# Searching among crystals that contain iodine for a given formation energy

The task: find which of 12 crystals that contain iodine reaches a formation energy of -1.093 eV/atom, within 0.030 eV/atom, calculating one candidate at a time with PET-OMat-S in UPET 0.3.1.

The table lists the mean nearest-neighbour distance of each candidate from earlier calculations.

| candidate | structure | mean nearest-neighbour distance (Å) |
|---|---|---|
| CsRbICl | P4mm | 3.4483 |
| CsRbCdSnI6 | Pm | 3.1875 |
| Cs2CdSnI6 | P4/m | 3.2460 |
| Cs2Ge2I3Br3 | Pmmm | 3.1084 |
| Cs2InAuI6 | P4/mmm | 3.1970 |
| Cs3SbAsI9 | P3m1 | 3.1862 |
| Mg4Cd2P2I5Cl | I4/mmm | 2.8694 |
| La2Ir2I | P6_3/mmc | 2.9853 |
| TlAgI2 | I4/mcm | 3.0950 |
| La2Al2I | P6_3/mmc | 3.0019 |
| AgAuI2 | I4/mcm | 2.9945 |
| GePbI4 | C2/m | 3.1635 |

Among crystals that contain iodine, a larger mean nearest-neighbour distance mostly goes with lower values of formation energy, according to earlier results. The search uses this.

The first result, for TlAgI2, is -0.557 eV/atom. This is more than the target, which points toward a larger mean nearest-neighbour distance. Cs2InAuI6, with 3.1970 Å, gives -0.931 eV/atom. Linear estimate from the last two results: a mean nearest-neighbour distance of about 3.2412 Å. Next is Cs2CdSnI6, nearest at 3.2460 Å, giving -1.080 eV/atom. The search therefore ends here with the crystal sought.